Which of 16 crystals that contain oxygen has a Young's modulus of 65.99 GPa, within 7.00 GPa? The Young's modulus is calculated with SevenNet-l3i5 in SevenNet, one candidate at a time. Each candidate's formation energy is known from earlier work of this kind and is shown in the following table.

| candidate | formation energy (eV/atom) |
|---|---|
| HfRuPb2O6 (C2/m) | -1.76 |
| CaZn2O3 (C2) | -1.87 |
| Sc2Zr2O7 (Fd-3m) | -3.17 |
| SrRu2PbO6 (Imm2) | -1.35 |
| ScInSiGeO7 (C2) | -2.39 |
| HfTa3O8 (C2/m) | -2.77 |
| Zr2HfSiO8 (P2/m) | -3.08 |
| HfTiPb2O6 (Fm-3m) | -2.42 |
| Ca6SiGeO2 (P4/mmm) | -1.52 |
| Na4IrRuO6 (C2) | -1.26 |
| HfTiCd2O6 (R3) | -2.37 |
| ScAlO3 (R3) | -3.15 |
| YAsO4 (I4_1/amd) | -2.36 |
| MgCd4O5 (P6_3mc) | -1.30 |
| Sr5CdO6 (Pmmm) | -2.44 |
| ScAl3Ga4O12 (R3) | -2.45 |

For crystals that contain oxygen, earlier work suggests a general tendency: where the formation energy is higher, the Young's modulus is mostly lower. The search makes use of this.

1. The first candidate is HfTiPb2O6, whose Young's modulus comes out as 157.14 GPa.
2. The last result lies above the target, which points to a crystal with a higher formation energy. MgCd4O5, at -1.30 eV/atom, produces 61.53 GPa.

This crystal is therefore the one sought, and the search ends here.